### Screening crystals of space group C2 for a target band gap

Among 14 crystals of space group C2, the aim is to find one with a band gap of 2.37 eV, within 0.20 eV. The band gap is calculated with mBJ in VASP 6.6.1, one candidate at a time. The crystal structures were relaxed beforehand with r2SCAN. The table below lists the candidates together with their mean atomic mass, which is already known.

```
candidate      mean atomic mass (u)
Zr3Si3N8                         34
Ta3NbN4                          86
Ga3InHg2Se8                      97
LaTa2AlSe8                       97
Lu2Y2SO5                         64
AlGaCu2Se2S2                     56
K2GePbO4                         53
Al2Ga4PN5                        36
HfSnSe2S2                        87
SnC3O8                           24
Rb2GePbO4                        64
Cs2GePbO4                        76
In2CuAgTe2Se2                   102
SiGeSe2S2                        54
```

In crystals of space group C2, the band gap and the mean atomic mass have mostly varied in opposite directions in earlier results. The search relies on this tendency when choosing candidates.

The search starts with AlGaCu2Se2S2, which gives 1.66 eV. The result is below the target. Moving to a lower mean atomic mass leads to Al2Ga4PN5, whose mean atomic mass is 36 u. The calculation gives 2.02 eV. The target lies above this value. The next crystal should have a lower mean atomic mass, and Zr3Si3N8, at 34 u, is chosen. Its result is 2.27 eV. This crystal meets the target of 2.37 eV within the tolerance. Three runs were needed in total.